Aim: find the strain along [0001] under uniaxial stress at which AlFeBi2O6 (R3) has a transverse strain of 0.40 %, within 0.03 %. The runs use MACE-MPA-0 in MACE. Worth bearing in mind that runs are limited to -3, -1.5, +1.5 and +3 %.

A first calculation at +1.5 % comes out at −0.16 %.
Because a crystal that is stretched in one direction usually shrinks across it, and the current value is too low, −3 % is the setting to try next. It gives 0.39 %.
That is within the tolerance of the target, so the search stops here after two runs.